For NbVO4 (Cmmm), the biaxial strain in the (001) plane is varied until the density lies within 0.01 g/cm³ of 5.28 g/cm³. The density at each setting is calculated with PBEsol in VASP. Runs are available only at 0, +0.75, +1.5 and +2.25 %.

We begin at 0 % and obtain 5.36 g/cm³.

The current value is too high, and stretching a crystal usually lowers its density. This points to +0.75 % as the next setting. It gives 5.32 g/cm³.

A linear estimate from the last two runs puts the target near +1.50 %. The closest setting available is +1.5 %, and it yields 5.28 g/cm³.

This is within the tolerance, and the search ends.

The runs described above are summarized below in chronological order.

```
strain (%)  density (g/cm³)
0                      5.36
0.75                   5.32
1.5                    5.28
```